**Screening crystals of space group P1 for a chosen band gap**

Which of 10 crystals of space group P1 has a band gap of 1.0 eV, within 0.1 eV? I calculated the band gap with PBEsol in VASP, one candidate at a time. Earlier calculations give the volume per atom of all candidates, as listed below.

| candidate | volume per atom (Å³) |
|---|---|
| Ga2CdSe4 | 25.1 |
| ZnAl6In3 | 19.8 |
| Zn4SiGe3N8 | 11.1 |
| Sc4AlGa2BN8 | 10.7 |
| MgZnCd2Se4 | 26.2 |
| Li2Sb2Se3S | 21.9 |
| Zr2HfSi3N8 | 11.6 |
| Li4Ge3SnN4O4 | 11.4 |
| Nb2AsP | 16.3 |
| ScGa4In3N8 | 13.2 |

For crystals of space group P1, earlier results indicate that a larger volume per atom mostly goes with a smaller value of band gap, and I chose the candidates with this in mind.

The first candidate is ZnAl6In3, and its band gap comes out as 0.0 eV. Too low, so I looked for a smaller volume per atom and took ScGa4In3N8 (13.2 Å³). The result is 1.0 eV. This is the crystal sought, with a value that matches 1.0 eV within the tolerance.